The question was at which biaxial strain in the (0001) plane the volume per atom of Ba2BiSbO6 (R-3) reached 15.492 Å³, within 0.020 Å³. It was answered with PBEsol calculations in VASP. Runs were available for -1, -0.5, 0, +0.5 and +1 %, and only for these.

The first run, at +0.5 %, gave 15.639 Å³. 0 % was run next and gave 15.559 Å³. It lay on the side indicated by physics, since stretching a crystal usually gives it more volume and the value so far had been too high.

A straight line through the last two runs reached the target at about -0.42 %. The nearest available setting was -0.5 %, which gave 15.482 Å³. The search ended here, since the result was within the tolerance.